## Selection of a crystal with a given effective electron mass from crystals that contain tin

Using GPAW 26.7.0 and r2SCAN, the effective electron mass is calculated for candidates from a set of 8 crystals that contain tin, one at a time, until a value within 0.006 mₑ of 0.308 mₑ is found. The geometries are those obtained from an earlier relaxation with rev-vdW-DF2.

Table: band gap of each candidate, taken from earlier calculations.

| candidate | band gap (eV) |
|---|---|
| Sn4SeS3 (Pm) | 0.85 |
| GeSnO2 (Cmc2_1) | 1.81 |
| GeSnS2 (Cmc2_1) | 0.97 |
| Sn4Te2SeS (Pm) | 0.50 |
| SnPbI4 (P2/m) | 2.25 |
| GeSnTeSe (Pmc2_1) | 0.54 |
| SnSe (Cmcm) | 0.37 |
| SnPbSeS (Pm) | 1.07 |

The choice is guided by earlier results for crystals that contain tin: in these, the effective electron mass is mostly larger where the band gap is larger.

Candidate 1: GeSnTeSe. Calculated effective electron mass: 0.184 mₑ. The value is too low. GeSnO2, with its larger band gap of 1.81 eV, is calculated next and yields 0.440 mₑ. Assuming a linear relation between the last two points gives 1.16 eV. The remaining candidate closest to this in band gap is SnPbSeS (1.07 eV). Its value is 0.223 mₑ. Outcome: no match. Expected range of band gap, derived from the results so far and the search rule: 1.07 eV to 1.81 eV. Untried candidates within this range: none. Closest computed value: 0.223 mₑ, for SnPbSeS. Runs performed: three runs.